**The volume per atom of TiWMo2Te8 (Pmm2) as a function of the biaxial strain in the (010) plane**

This part of the report searches for the biaxial strain in the (010) plane that gives TiWMo2Te8 (Pmm2) a volume per atom of 26.02 Å³, within 0.07 Å³, based on calculations with rev-vdW-DF2 in VASP 6.6.1. Only the settings -1.5, 0, +1.5 and +3 % were available for the runs.

The first run, at 0 %, gives 25.58 Å³.

It is known that stretching a crystal usually gives it more volume. As the current value was too low, this pointed towards +1.5 %, and that run returned 26.03 Å³.

This meets the target of 26.02 Å³ within the tolerance, which brought the search to an end.

Interpolation between the runs places exactly 26.02 Å³ at roughly +1.47 %.